### A prescribed density for IrRu3O8 (Cmmm) and the biaxial strain in the (010) plane required to reach it

The aim is to find the biaxial strain in the (010) plane that brings the density of IrRu3O8 (Cmmm) to 8.292 g/cm³, within 0.020 g/cm³. This is done by a sequence of calculations with r2SCAN in GPAW 26.7.0. The settings open to calculation are restricted to -2, -1, 0, +1 and +2 %.

A value of 8.557 g/cm³ results from the first run, at -2 %. Because the current result is too high and stretching a crystal usually lowers its density, the search proceeds to -1 %. The value found there is 8.431 g/cm³. A straight line drawn through the last two points meets the target at about +0.1 %. The next run is carried out at the nearest available setting, 0 %, with the result 8.303 g/cm³. The deviation from the target of 8.292 g/cm³ is within the tolerance, so the search stops here, after three runs in all.

The following table records all of the runs described above, in chronological order.

| strain (%) | density (g/cm³) |
|---|---|
| -2 | 8.557 |
| -1 | 8.431 |
| 0 | 8.303 |